## A crystal with the target formation energy among crystals that contain vanadium

This section describes how I searched 13 crystals that contain vanadium for a formation energy of -0.5420 eV/atom (within 0.0800 eV/atom), computing the formation energy for each candidate in turn with PBE in VASP 6.6.1. Earlier calculations provide the volume per atom for each candidate, as listed in the following table.

| candidate | structure | volume per atom (Å³) |
|---|---|---|
| VInO4 | Cmcm | 14.19 |
| Nb2V2WMo | C2/m | 16.34 |
| La4VAl15 | R-3m | 20.73 |
| VAlO4 | Cmmm | 9.54 |
| Sm4V4Pd8C | P4/mmm | 18.13 |
| VInO3 | R32 | 11.72 |
| NaLiNbVS6 | R3 | 23.14 |
| TaNbVN3 | Pm | 10.24 |
| Zr9V3ReSi | P6_3/mmc | 20.02 |
| Hf2Ti2VN5 | I4/mmm | 10.42 |
| TiVCN | P4/mmm | 9.40 |
| Nd3V4Cd3 | I-4 | 23.20 |
| TiVSi2 | P2_1/m | 14.05 |

In earlier results for crystals that contain vanadium, the ones whose volume per atom is larger mostly have a formation energy that is higher. This trend, which I apply only within crystals that contain vanadium, guided the choice.

For the first candidate, TaNbVN3, the calculation gives -1.1239 eV/atom. The value is below the target. Moving to a larger volume per atom, I calculated TiVSi2, whose volume per atom is 14.05 Å³, and found -0.5759 eV/atom. That is within the tolerance of the target, and I stopped the search at this crystal.